## Searching among crystals that contain bismuth for a chosen band gap

One at a time, 12 crystals that contain bismuth are examined with PBEsol in GPAW 26.7.0 with local orbitals to find a crystal whose band gap comes to 2.00 eV, within 0.09 eV. The crystal structures used here had previously been relaxed with r2SCAN.

As a guide, the following table gives the mean atomic mass of each crystal, already known.

```
candidate   structure  mean atomic mass (u)
Ca2TaBiO6        Amm2                    57
Ga2InBi2As      I-4m2                   125
ScAg2BiS4        P2/m                    75
In2Bi3Sb        P-6m2                   163
Ca2TaBiO6        C2/m                    57
In2Cu3Bi         Amm2                   105
BiVO4          I4_1/a                    54
Ca2TaBiO6       Fm-3m                    57
ScBi2S4I       P4/mmm                    90
GeBi2Te2S2         Cm                   116
GeBi2Te2S2       Imm2                   116
NaBeBi       P6_3/mmc                    80
```

Earlier results for crystals that contain bismuth show that those with a higher mean atomic mass mostly have a smaller band gap, and this guides the choice among the candidates. The search starts with In2Cu3Bi, which gives 0.00 eV. With the value below the target, BiVO4 is chosen for its lower mean atomic mass of 54 u. Its result is 2.02 eV. This crystal is therefore the one sought, and the search ends here.